Biaxial strain in the (0001) plane and the volume per atom of Zr5C2N3 (R-3m)

We seek the biaxial strain in the (0001) plane at which Zr5C2N3 (R-3m) has a volume per atom of 11.95 Å³, within 0.04 Å³. The answer comes from PET-OMAD-S calculations in UPET 0.3.1. Only the settings -3, -1.5, 0, +1.5 and +3 % are available for runs.

The first run, at 0 %, gives 12.16 Å³. The current result is too high. Because stretching a crystal usually gives it more volume, the search turned to -1.5 %, which gave 11.94 Å³.

This matches the target within the tolerance, so the search ends after two runs. An interpolation between the runs gives about -1.43 % for exactly 11.95 Å³.